Using PBE in VASP, I searched for the strain along [001] under uniaxial stress that gives ZrTiPb2O6 (Pmm2) a uniaxial stress of -0.202 GPa, within 0.040 GPa. The available settings are -2, -1, +1 and +2 %, and I have no runs between them.

The run at +1 % comes first and gives 0.162 GPa. Because more stretching needs more tensile stress and the current value is too high, the next setting to try is -2 %. It gives -0.541 GPa. From a straight line through the last two points, the target should lie at about -0.6 %. The closest setting I can use is -1 %, and it gives -0.219 GPa. It meets the target of -0.202 GPa within the tolerance, so I made no further runs.